### Setting share of Ag replaced by Au to reach a given mean nearest-neighbour distance in YMgAg (P-62m)

Task: find the share of Ag replaced by Au at which the mean nearest-neighbour distance of YMgAg (P-62m) reaches 2.872 Å, within 0.002 Å. Calculations with r2SCAN in VASP. Runs are available only at 0, 33.3, 66.7 and 100 %.

At 66.7 %: 2.878 Å. High by more than the tolerance. Second point at 0 %: 2.921 Å.

The last step went the wrong way, so the next run is at 100 %. It gives 2.868 Å. The two neighbouring settings 66.7 % and 100 % bracket the target of 2.872 Å, yet both results are outside the tolerance, so the search stops here. Nearest result: 2.868 Å, for 100 %. Linear estimate of where the target would be reached: 87 %.